### Search among crystals that contain cadmium for a crystal with a given elastic constant C12

Which of 11 crystals that contain cadmium has an elastic constant C12 of 25.50 GPa within 2.00 GPa? The elastic constant C12 is calculated with PBEsol in Quantum ESPRESSO 7.5, one candidate at a time.

Previously calculated formation energies of the candidates are given in the table below.

| candidate | structure | formation energy (eV/atom) |
|---|---|---|
| CdF2 | rutile | -2.134 |
| MgCdS2 | P3m1 | -1.025 |
| ZnCd2Te2Se | P3m1 | -0.421 |
| GaInCdSe4 | I-4 | -0.563 |
| CdZnS2 | R3m | -0.695 |
| MgCdO2 | R3m | -1.790 |
| MgZnCdS3 | P3m1 | -0.935 |
| Cd2HgTeS2 | P3m1 | -0.368 |
| ZnCdTe2 | P-4m2 | -0.368 |
| Cd3HgTeSe3 | P3m1 | -0.421 |
| K4CdSb2 | R-3m | -0.402 |

Since earlier results for crystals that contain cadmium show that a higher formation energy mostly goes with a lower elastic constant C12, the choice follows this trend.

First, Cd3HgTeSe3 is calculated, giving 42.16 GPa. A higher formation energy should lower the result, so ZnCdTe2 (-0.368 eV/atom) is calculated next, giving 25.20 GPa. This crystal matches the target of 25.50 GPa within tolerance and is the one sought, found after two runs.